Searching crystals of space group Cmmm for a target maximum zone-centre phonon frequency without LO shift

The question is which of 10 crystals of space group Cmmm comes within 20.0 cm⁻¹ of a maximum zone-centre phonon frequency without LO shift of 185.9 cm⁻¹. Calculations with PET-OMAD-S in UPET check one candidate at a time. The mean atomic mass of each candidate, known beforehand, appears below.

| candidate | mean atomic mass (u) |
|---|---|
| RuGeO4 | 40 |
| TaSbO5 | 55 |
| TaWAs4 | 111 |
| ScAlIn2N4 | 45 |
| TlPI4 | 124 |
| CaZrPd2Pb | 110 |
| Cs2Sn2BrCl5 | 76 |
| Ta5Nb | 166 |
| BaLaAl8 | 49 |
| MoPbS4 | 72 |

Earlier results on crystals of space group Cmmm guide the selection. Where the mean atomic mass is higher, the maximum zone-centre phonon frequency without LO shift is mostly lower.

The search begins with Cs2Sn2BrCl5, whose maximum zone-centre phonon frequency without LO shift is 231.6 cm⁻¹. That is too high, so the next candidate has a higher mean atomic mass: CaZrPd2Pb, at 110 u. It gives 218.0 cm⁻¹. Since the value is too high, we choose TaWAs4, whose mean atomic mass is higher at 111 u. Its result is 227.2 cm⁻¹. Against the rule of thumb, TaWAs4 lands further from the target. The mean atomic mass is clearly not the only factor. Since the value is too high, we choose TlPI4, whose mean atomic mass is higher at 124 u. Its result is 257.4 cm⁻¹. The rule of thumb fails for TlPI4, whose result lies further from the target. Other factors than the mean atomic mass matter too. Since the value is too high, we choose Ta5Nb, whose mean atomic mass is higher at 166 u. Its result is 183.6 cm⁻¹. The value falls within the tolerance, which makes this the crystal the search looks for.